## Finding the thickness of a film with (11-20) faces at which Zn2Cd2SeS3 (R3m) reaches a chosen minimum direct gap

This part asks at which thickness of a film with (11-20) faces the minimum direct gap of Zn2Cd2SeS3 (R3m) comes to 2.27 eV, with a tolerance of 0.03 eV. To answer this, calculations were run with PBEsol in VASP 6.6.1. No settings other than 4, 6, 8 and 10 Å can be used in the calculations.

The search starts at 6 Å, where the result is 1.88 eV. The result lies below the target, but with only one run it is not clear which way to move. A second run at 10 Å gives 1.69 eV.

Because the last step was in the wrong direction, 4 Å, on the opposite side, is tried next. It gives 2.28 eV. This meets the target of 2.27 eV within the tolerance, and the search ends.